# Finding the right share of K replaced by Rb for the volume per atom of K4ZnP2 (R-3m)

The goal is to find the share of K replaced by Rb at which the volume per atom of K4ZnP2 (R-3m) comes to 36.70 Å³, give or take 0.20 Å³. The tool for this is PBEsol, run in VASP. Runs were possible at a fixed set of values, namely 0, 25, 50, 75 and 100 %.

A first run at 0 % returns 33.30 Å³. The first run sat at one end of the range of settings, and its result came out too low. That leaves settings on one side only. The next run, at 50 %, gives 35.29 Å³.

Drawing a straight line through the last two results points to about 85 %. The closest setting we can use is 75 %. It gives 36.20 Å³. Following a straight line through the last two points leads to about 89 %. The nearest setting on offer is 100 %, and it yields 37.13 Å³. The search ends without a match. Settings 75 % and 100 % are neighbours, and the target of 36.70 Å³ lies between their results. Neither result is within the tolerance, though. The closer of the two is 100 %, at 37.13 Å³. A straight line between them would reach the target at about 88 %.